This search looked for the biaxial strain in the (11-20) plane that brought the density of Co3Ni2Si10 (R-3m) to 4.904 g/cm³, with a tolerance of 0.009 g/cm³, using MACE-MPA-0 in MACE. Calculations could be carried out only at -2.4, -1.6, -0.8 and 0 %.

The search began at 0 %, which gave 4.843 g/cm³.

Because stretching a crystal usually lowers its density, a result that was too low indicated which side to search next. The workflow ran -0.8 % and obtained 4.886 g/cm³.

Continuing in the same direction, the next run was made at -1.6 %. The result was 4.930 g/cm³.

The workflow stopped without success. Neither -1.6 % nor -0.8 %, adjacent among the available settings, gave a result within the tolerance, although the target of 4.904 g/cm³ lay between them. -0.8 % was the closer, giving 4.886 g/cm³. A linear estimate put the matching setting at about -1.13 %.